# A crystal with the target mean nearest-neighbour distance among crystals that contain gold

Among 10 crystals that contain gold, I searched for one whose mean nearest-neighbour distance equals 2.679 Å to within 0.030 Å, using PBEsol calculations in the unnamed plane-wave code, one candidate at a time. The following table lists the mean atomic mass of each candidate, which was known before the search.

<table>
<tr><th>candidate</th><th>structure</th><th>mean atomic mass (u)</th></tr>
<tr><td>Au3Bi</td><td>Fm-3m</td><td>200</td></tr>
<tr><td>AuSn2Bi2</td><td>C222</td><td>170</td></tr>
<tr><td>LaZnAuSb2</td><td>P3m1</td><td>129</td></tr>
<tr><td>Au3PS4</td><td>I-42m</td><td>94</td></tr>
<tr><td>LaYCo4Au4As4</td><td>Pm</td><td>111</td></tr>
<tr><td>Au3Pd3Sn2</td><td>R-3m</td><td>143</td></tr>
<tr><td>In2CuAu2Sb</td><td>R3m</td><td>135</td></tr>
<tr><td>V3Au</td><td>Pm-3n</td><td>87</td></tr>
<tr><td>ZnAu2SnS4</td><td>I-42m</td><td>88</td></tr>
<tr><td>YAuO2</td><td>P6_3/mmc</td><td>79</td></tr>
</table>

In earlier results for crystals that contain gold, the ones whose mean atomic mass is higher mostly have a mean nearest-neighbour distance that is larger. This trend, which I apply only within crystals that contain gold, guided the choice.

The first candidate is V3Au, whose mean nearest-neighbour distance comes out as 2.475 Å.

Because this is too low, I picked LaYCo4Au4As4 next, with a higher mean atomic mass (111 u). The calculation yields 2.496 Å.

Since the result falls short of the target, the next candidate has a higher mean atomic mass. I took In2CuAu2Sb (135 u) and obtained 2.692 Å.

That is within the tolerance of the target, and I stopped the search at this crystal.